Problem: find the biaxial strain in the (100) plane for which the calculated density of Zn5CdO6 (Cm) lies within 0.01 g/cm³ of 5.88 g/cm³. Method: PET-OMAD-S, in UPET. Only the following settings are available for runs: -1.2, 0, +1.2 and +2.4 %.

Starting at 0 %, we find 5.95 g/cm³. The value so far is too high. Since stretching a crystal usually lowers its density, the next setting should be +2.4 %. The run at +2.4 % gives 5.81 g/cm³. A straight line through the last two runs reaches the target at about +1.2 %. The nearest available setting is +1.2 %, which gives 5.88 g/cm³. This result is close enough to the target of 5.88 g/cm³, and we stop here after three runs.

It helps to see all the runs together. The table gives them in the order in which they were done.

```json
[
  {"strain (%)": 0, "density (g/cm³)": 5.95},
  {"strain (%)": 2.4, "density (g/cm³)": 5.81},
  {"strain (%)": 1.2, "density (g/cm³)": 5.88}
]
```